Search among crystals of space group P2/m for a crystal with a specified formation energy

To identify a crystal with a formation energy of -0.223 eV/atom (tolerance 0.030 eV/atom) among 12 crystals of space group P2/m, PBE+D3(BJ) calculations were run in VASP 6.6.1 for one candidate at a time. The volume per atom of each candidate, known from earlier calculations, is listed below.

```
candidate	volume per atom (Å³)
HfSn3S8	22.388
HfNbSe4	22.208
VAlSe2S2	19.150
GaAgH4O4	9.161
Hf3PtS8	20.760
NiSbTe4	25.900
LiInBi4Sb4Te14	31.399
VAsTe2Se2	23.461
Sn2SeS3	23.327
LaVSe4	24.352
GaCuBr4	24.720
ScTaBi2Cl2	24.095
```

Candidates were selected using the trend found earlier for crystals of space group P2/m: a larger volume per atom mostly came with a higher formation energy. The first candidate was ScTaBi2Cl2, for which the formation energy came out as -0.598 eV/atom. As the last result was too low, the search moved to a larger volume per atom and took LiInBi4Sb4Te14 (31.399 Å³), giving -0.235 eV/atom. This crystal was therefore the one sought, and the search ended.